This page records a search for the pressure that brings the lattice parameter a of MgHgTe2 (I-42d) to 6.44 Å (tolerance 0.01 Å), using r2SCAN in VASP 6.6.1. Runs are possible at 0, 1, 2 and 3 GPa and at no other settings.

At 0 GPa the result is 6.50 Å. The result so far is too high. Since pressure usually shortens the lattice parameters, I moved to 2 GPa, which gives 6.40 Å. The linear estimate from the last two points is about 1.2 GPa. I ran the closest available setting, 1 GPa, and got 6.45 Å. The target of 6.44 Å is met within the tolerance, and the search stops.